### Which of the crystals that contain antimony meets a target effective hole mass

One at a time, 15 crystals that contain antimony are calculated with PBEsol in VASP 6.6.1 until one reaches an effective hole mass of 0.815 mₑ, within 0.060 mₑ.

Earlier calculations give the band gap of each candidate:

```
candidate	band gap (eV)
Al3In2Sb2As3 (Cm)	0.579
Al5In3Sb8 (Cm)	0.700
Ba2BiSbO6 (C2/m)	1.742
Nb4Fe4Sb3As (P-43m)	0.468
Mg2ZnAl3Sb3Te3 (Cm)	1.395
LiBeSb (P4/nmm)	0.611
Al4Ga2Sb5As (Cm)	0.467
Au6SbAsS6 (R3)	1.023
CuSbC2O6 (R-3)	1.028
NaSbN2 (R-3m)	1.625
Al2Ga2SbAs3 (Cmm2)	0.382
LaAl2SbO6 (R32)	1.737
B6Sb (R-3m)	1.998
Al4GaSb4As (Cm)	0.675
LiSbS2 (R-3m)	0.861
```

Earlier results for crystals that contain antimony show that a larger band gap mostly goes with a larger effective hole mass. This guides the choice.

For Mg2ZnAl3Sb3Te3, the first candidate, the effective hole mass comes out as 0.200 mₑ. This is too low, so the next candidate has a larger band gap: Ba2BiSbO6, at 1.742 eV. It gives 0.835 mₑ. The search ends here. This crystal meets the target of 0.815 mₑ.